### Screening crystals of space group C222 for a target formation energy

Which of 15 crystals of space group C222 has a formation energy of −0.17 eV/atom, within 0.03 eV/atom? I calculate the formation energy with PET-OMAD-S in UPET 0.3.1, one candidate at a time. Earlier calculations provide the volume per atom for all candidates, as follows.

| candidate | volume per atom (Å³) |
|---|---|
| ZnCd3P8 | 20.787 |
| Ge2BiSb3Se8 | 25.712 |
| Zn3CdP8 | 18.899 |
| ZrTaW2Si8 | 14.207 |
| CdHgAs2P2 | 23.419 |
| HfNb2Si6 | 14.838 |
| Ga6SbAsP4 | 21.767 |
| ZrTi2TaSi4Ge4 | 15.358 |
| AlGa2In3P6 | 22.704 |
| AlGa2In3As6 | 25.424 |
| Zn5TeSeS3 | 21.430 |
| In8CdAu | 25.022 |
| AlGaIn4As6 | 26.340 |
| Si4Ge6SnPb | 23.852 |
| AlGa2In3Sb6 | 31.585 |

The choice follows what earlier results show for crystals of space group C222, namely that the formation energy tends to rise with the volume per atom. My first run is for CdHgAs2P2, and the result is 0.00 eV/atom. That is too high, so I take a crystal with a smaller volume per atom next: ZnCd3P8, whose volume per atom is 20.787 Å³. It gives −0.12 eV/atom. The straight line through the last two results crosses the target at a volume per atom near 19.690 Å³. The nearest candidate still open is Zn3CdP8, with 18.899 Å³, and its result is −0.15 eV/atom. The result lies within the tolerance, so this crystal is the one sought.